# Screening sheets that contain iodine for a target minimum direct gap

Using PBE+D3(BJ) in GPAW, the minimum direct gap is calculated for candidates from 9 sheets that contain iodine in turn until one lies within 0.1 eV of 2.2 eV. The mean nearest-neighbour distance of each candidate is known from earlier calculations and is listed below.

```
candidate,form,mean nearest-neighbour distance (Å)
Bi2PICl2,single layer,2.743
TiPI,single layer,2.569
Sb2IBrO2,2 layers,2.583
ZnAl2P2I2,single layer,2.411
NaGeI3,2 layers,2.825
Sb2I3Cl3,single layer,2.818
AsI3,2 layers,2.870
MgIBr,2 layers,2.774
PbI2,"parallel, I over a deeper I",3.241
```

In earlier results for sheets that contain iodine, the mean nearest-neighbour distance and the minimum direct gap mostly rise together: a larger mean nearest-neighbour distance comes with a larger minimum direct gap. This is used to select candidates.

The first candidate is TiPI, with a minimum direct gap of 0.9 eV. The result is too low, so the next candidate has a larger mean nearest-neighbour distance: AsI3, at 2.870 Å. It gives 2.1 eV. This crystal meets the target, which ends the search.